Finding the strain along [001] under uniaxial stress at which MnFeNi3Pd3 (Pmm2) reaches a target volume per atom

Calculations with PBEsol in VASP 6.6.1 are used to determine the strain along [001] under uniaxial stress at which the volume per atom of MnFeNi3Pd3 (Pmm2) equals 12.579 Å³, within a tolerance of 0.004 Å³. Each run must use one of the following settings: 0, +0.8, +1.6 and +2.4 %.

At 0 %, the calculation yields 12.529 Å³. The value obtained so far is too low. Since stretching a crystal usually gives it more volume, the next run uses +0.8 %, which gives 12.553 Å³.

The last two runs suggest, by a linear estimate, a setting of about +1.67 %. The closest one available is +1.6 %, and it yields 12.580 Å³. Since this is within the tolerance, the search is complete.